Tuning the volume per atom of KNbO3 (Amm2) by biaxial strain in the (100) plane

For KNbO3 (Amm2), the volume per atom should reach 13.197 Å³, give or take 0.030 Å³. The setting varied is the biaxial strain in the (100) plane, and each run uses PBEsol in VASP. Runs are available only at the following settings: -1, 0, +1 and +2 %.

A first run at 0 % yields 12.829 Å³. Going to +2 % is the natural next step, because the value is too low and stretching a crystal usually gives it more volume. The run at +2 % gives 13.213 Å³. This is close enough to 13.197 Å³, so no further runs are needed. To hit 13.197 Å³ exactly, interpolation between the runs gives a setting of about +1.92 %.